# Matching a target band gap within films that contain nitrogen

Which of 12 films that contain nitrogen reaches a band gap of 2.720 eV within 0.100 eV? We answer this by calculating each candidate in turn with LDA in CP2K. Each candidate already has a calculated mean nearest-neighbour distance, shown in the table.

| candidate | crystal structure | film | mean nearest-neighbour distance (Å) |
|---|---|---|---|
| YSc2N3(010) | Immm | 6.9 Å | 2.2180 |
| RbAsC2N2(100) | – | 9 Å, As at the surface | 1.5692 |
| Ca2ZnN2(100) | I4/mmm | 7.1 Å | 1.9689 |
| TiN(110) | rock salt | 9.0 Å | 2.0182 |
| Ga3AsN2(110) | Cmc2_1 | 10.3 Å | 2.0017 |
| GaN(110) | zinc blende | 11.3 Å | 1.9040 |
| ScN(001) | – | 11 Å, Sc at the surface | 2.1462 |
| Al2GaN3(010) | – | 14 Å, Al at the surface | 1.8598 |
| Ge3N4(0001) | P6_3/m | 7.7 Å | 1.7673 |
| V2CN(110) | P4/mmm | 10.3 Å | 1.9744 |
| AlN(10-10) | wurtzite | 8.1 Å | 1.8029 |
| AlGaInN3(001) | P2_1 | 9.8 Å | 1.8858 |

Among films that contain nitrogen, a larger mean nearest-neighbour distance mostly goes with a smaller band gap, according to earlier results. The search uses this to pick the next candidate.

1. AlGaInN3(001) comes first and gives 1.688 eV.
2. Since the value lies below the target, we choose a smaller mean nearest-neighbour distance and calculate AlN(10-10) (1.8029 Å), which gives 2.783 eV.

This crystal meets 2.720 eV, and the search concludes.